For ZrHfIn2Si2 (P-3m1), we look for the pressure that brings the density of states near the Fermi level to 0.664 states/eV per atom, within 0.004 states/eV per atom. Each run uses PBE in Quantum ESPRESSO 7.5. We can only run calculations at 0, 2, 4, 6 and 8 GPa, so those are the settings we have to work with.

At 0 GPa, our first calculation gives 0.746 states/eV per atom. Starting at an end of the range, we get a value that is too high. That leaves one direction to search in. 4 GPa comes next and gives 0.695 states/eV per atom. If we draw a straight line through the last two points, it reaches the target near 6.4 GPa. We run the closest available setting, 6 GPa, and get 0.674 states/eV per atom. We move in the right direction, just not far enough. Next comes 8 GPa, and it gives 0.656 states/eV per atom. Between 6 GPa and 8 GPa there is no other setting, and the target of 0.664 states/eV per atom lies between their results. Neither is within the tolerance, so we report the closer one, 8 GPa, with 0.656 states/eV per atom. Linear interpolation puts the target at about 7.1 GPa.

The table below lists every run from above, in the order we ran them.

| pressure (GPa) | DOS within 0.2 eV of the Fermi level (states/eV per atom) |
|---|---|
| 0 | 0.746 |
| 4 | 0.695 |
| 6 | 0.674 |
| 8 | 0.656 |